Which strain along [0001] under uniaxial stress gives Bi2TeSe2 (R-3m) a volume per atom of 31.110 Å³, within 0.030 Å³? This is found by calculation, with PET-MAD-S 1.6+D3(BJ) in UPET. Calculations are limited to 0, +1.2, +2.4 and +3.6 %.

Starting at +3.6 %, the value comes out at 31.329 Å³. So far the result is too high. It is known that stretching a crystal usually gives it more volume. The search therefore moves to +1.2 %, which gives 30.890 Å³. A straight line through the two latest points meets the target at roughly +2.4 %. Next is +2.4 %, the nearest available, giving 31.104 Å³. This lies close enough to the target of 31.110 Å³, and the search stops after three runs.